For K3AuGe4 (Pmmn), I searched for the share of Ge replaced by Si that gives a volume per atom of 29.36 Å³ within 0.05 Å³, using PET-MAD-S 1.6 in UPET. Only 0, 37.5, 62.5, 75 and 100 % can be run, and nothing in between.

Starting at 62.5 % gives 29.51 Å³. That is too high, and one run does not show which direction helps, so I ran 100 % as well: 29.10 Å³. The last two runs, joined by a straight line, reach the target at roughly 76 %. At 75 %, the nearest possible setting, the result is 29.39 Å³. Within tolerance. The answer is 75 %, with 29.39 Å³ (three runs in total).